Target minimum optical phonon frequency for Sc2Al2InN5 (R-3m): a search over strain along [0001] under uniaxial stress

This workflow looks for the strain along [0001] under uniaxial stress that brings the minimum optical phonon frequency of Sc2Al2InN5 (R-3m) to 90.4 cm⁻¹, allowing a deviation of 0.5 cm⁻¹, and answers the question with MACE-MPA-0 calculations in MACE 0.3.16. The available settings are -1, 0, +1 and +2 %, and runs at any other setting are not possible.

The first run, at 0 %, gives 97.1 cm⁻¹.

Because the result is too high and one run cannot tell which way to go, +1 % is tried as a second setting, giving 93.7 cm⁻¹.

Following a straight line through the previous two runs, the target should lie near +2.0 %. The nearest setting that can be used is +2 %, and it yields 90.1 cm⁻¹.

This meets the target of 90.4 cm⁻¹: at +2 % the value is 90.1 cm⁻¹, after three runs in total.